For LiC (Immm), the aim is to find the biaxial strain in the (001) plane at which the electronic permittivity becomes 3.398, within 0.006. This was done with PBEsol, using VASP. Keep in mind that we can run it at -2.4, -1.2, 0, +1.2 and +2.4 %, and at no other setting.

The first run, at +2.4 %, gave 3.374. The first run was at one end of the available settings, and its result came out too low. That leaves only the settings on one side, so the next run used 0 %, which gives 3.430. A straight line through the last two runs reaches the target at about +1.4 %. The nearest setting available is +1.2 %, which gave 3.401. This result is close enough to 3.398, so no further runs are needed. The search took three runs in total.